## Which of the crystals that contain aluminium has the wanted maximum zone-centre phonon frequency without LO shift

Among 12 crystals that contain aluminium, which one has a maximum zone-centre phonon frequency without LO shift of 644 cm⁻¹, within 20 cm⁻¹? To answer this, we calculate the maximum zone-centre phonon frequency without LO shift with CHGNet 0.3.0 in the chgnet package, one candidate after another. We begin with known results. Earlier calculations provide the mean nearest-neighbour distance of each candidate, as listed below.

\begin{tabular}{lr}
\hline
candidate & mean nearest-neighbour distance (Å) \\
\hline
AlRu (CsCl type) & 2.597 \\
Al2NiPt (P4/mmm) & 2.558 \\
AlPt3 (Cu3Au type) & 2.775 \\
AlCuO2 (P6\_3/mmc) & 1.887 \\
NaLaTaAlO6 (F-43m) & 2.082 \\
TiAl2BiO6 (R3) & 1.964 \\
AlIn3As3N (P3m1) & 2.402 \\
Al4C3 (R-3m) & 1.968 \\
AlInAs2 (R3m) & 2.557 \\
Al2S3 (R-3) & 2.409 \\
AlInP2 (R3m) & 2.426 \\
LuAlBi2O6 (P4/mmm) & 2.093 \\
\hline
\end{tabular}

Earlier results for crystals that contain aluminium show a pattern. Those with a larger mean nearest-neighbour distance mostly have a lower maximum zone-centre phonon frequency without LO shift. This guides the choice of candidates.

1. We begin with AlRu. The result is 164 cm⁻¹.
2. Too low. We move to a smaller mean nearest-neighbour distance and select NaLaTaAlO6, with 2.082 Å. There the value is 930 cm⁻¹.
3. This is too high. The next candidate should have a larger mean nearest-neighbour distance. We take AlInP2, with a mean nearest-neighbour distance of 2.426 Å. It gives 288 cm⁻¹.
4. The value is too low. A smaller mean nearest-neighbour distance is called for, so AlIn3As3N comes next (2.402 Å). The result is 484 cm⁻¹.
5. The result lies below the target. We therefore turn to a crystal with a smaller mean nearest-neighbour distance: LuAlBi2O6, at 2.093 Å. Its value is 815 cm⁻¹.

The search ends here without a match. The results so far, together with the rule that guided the search, place the wanted crystal at a mean nearest-neighbour distance between 2.093 Å and 2.402 Å. None of the untried candidates lies in that range. The closest result was that of AlIn3As3N, at 484 cm⁻¹.